### Locating the wanted shear modulus among crystals of space group I4/mmm

Task: find which of 11 crystals of space group I4/mmm has a shear modulus of 108.36 GPa, within 4.00 GPa. The shear modulus is calculated for one candidate at a time with PBEsol in CP2K. The following mean nearest-neighbour distances come from earlier calculations on the candidates.

\begin{tabular}{lr}
\hline
candidate & mean nearest-neighbour distance (Å) \\
\hline
Al2Ru & 2.5909 \\
NbAl3 & 2.7125 \\
LiHf2 & 3.0245 \\
Bi2TeO2 & 2.5854 \\
Cs5Sr2Bi3 & 3.7841 \\
Hf2Nb2PC2N & 2.2504 \\
SnPb4Te5 & 3.2301 \\
SnPb4Se5 & 3.0485 \\
Sr4Sb2O & 2.8499 \\
TaAl3 & 2.7179 \\
Ba2HfSe2S2 & 2.7487 \\
\hline
\end{tabular}

Among crystals of space group I4/mmm, earlier results show that a larger mean nearest-neighbour distance mostly goes with a lower shear modulus. This guides the choice of candidates.

Hf2Nb2PC2N comes first and gives 148.15 GPa. The result lies above the target, so the search moves to a larger mean nearest-neighbour distance. Al2Ru, at 2.5909 Å, gives 126.58 GPa. The linear estimate from the last two results is a mean nearest-neighbour distance of about 2.8785 Å. The closest candidate left is Sr4Sb2O, at 2.8499 Å, which gives 29.56 GPa. Too low. A candidate with a smaller mean nearest-neighbour distance is next, NbAl3 (2.7125 Å), which gives 108.89 GPa. The target is met by NbAl3 with 108.89 GPa, after four runs.